### Matching a wanted minimum direct gap among crystals of space group P3m1

Among 11 crystals of space group P3m1, we search for one with a minimum direct gap of 0.972 eV, within 0.080 eV, calculating each candidate in turn with LDA in CP2K. A prior relaxation with PBEsol fixes the crystal structures used here. The search can draw on the mean atomic mass, known for all candidates and listed below.

```
candidate	mean atomic mass (u)
ScAl2GaN4	28.1
Y2GaN3	48.3
AlIn2BN4	40.4
Ca2SbCl	59.3
ZnCd3Se4	89.8
InAlSb2	96.3
ZnCd3Te4	114.1
Si2Ge	42.9
Mg2Zn3HgTe6	100.9
Sc2GaN3	33.6
ZnCd3S4	66.4
```

Earlier data on crystals of space group P3m1 suggest that the mean atomic mass and the minimum direct gap move apart: a higher mean atomic mass mostly comes with a smaller minimum direct gap. The choice of candidates follows this.

1. Mg2Zn3HgTe6 goes first, with a minimum direct gap of 0.547 eV.
2. Too low. We turn to InAlSb2, whose mean atomic mass is lower at 96.3 u, and obtain 0.337 eV.
3. The value for InAlSb2 moves the wrong way. Other factors besides the mean atomic mass are at work, so we keep searching. To raise the value, we try ZnCd3S4, with a mean atomic mass of 66.4 u, which is lower. It returns 1.000 eV.

The result meets the target of 0.972 eV, so this crystal is the answer.